Here the thickness of a film with (001) faces is varied until the calculated mean nearest-neighbour distance of CaF2 (Pnma) lies within 0.002 Å of 2.252 Å. All runs use PBEsol in Quantum ESPRESSO. Calculations are limited to a fixed set of settings, namely 3.5, 7, 10.4 and 13.9 Å.

The initial run is made at 13.9 Å and returns 2.264 Å. With the starting setting at the edge of what is available and its result above the target, the search can only proceed in one direction. It moves to 7 Å, where the calculation returns 2.231 Å.

The target lies between the results at 7 Å and 13.9 Å, so the next run is at 10.4 Å, between the two. It gives 2.252 Å. Since the result falls inside the tolerance, the search is complete after three runs.